Finding the biaxial strain in the (0001) plane that gives ZrHfSe4 (R-3m) its wanted mean nearest-neighbour distance

For ZrHfSe4 (R-3m), we search for the biaxial strain in the (0001) plane that brings the mean nearest-neighbour distance to 2.6560 Å, within 0.0005 Å. Each run uses PBEsol in the unnamed code. Only the settings -1, -0.5, 0, +0.5 and +1 % are available for a run, and the search stays within them.

Starting at 0 %, we find 2.6608 Å.

The result lies above the target, and one run leaves the direction open. We therefore calculate at +1 % and find 2.6558 Å. This meets the target: at +1 %, the value is 2.6558 Å. In total, the search needs two runs.